This search concerns Hf3Se2S4 (P-3m1). We want its volume per atom to come to 22.57 Å³, within 0.07 Å³, by choosing the biaxial strain in the (0001) plane. Each setting is calculated with PBE+D3(BJ) in VASP. Only a fixed set of settings is available. These are -1, 0, +1 and +2 %.

A first run at -1 % gives 22.05 Å³.

The last result was too low. The next step follows from the fact that stretching a crystal usually gives it more volume. We therefore try +1 %. The run gives 22.76 Å³.

The last two runs give a linear estimate of about +0.5 %. The nearest available setting is 0 %. There we get 22.40 Å³.

The search ends without a match. The results for 0 % and +1 % lie on either side of 22.57 Å³. Both miss the tolerance. We report 0 %, with 22.40 Å³, as the closest. Between the two results, a straight line reaches 22.57 Å³ at about +0.5 %.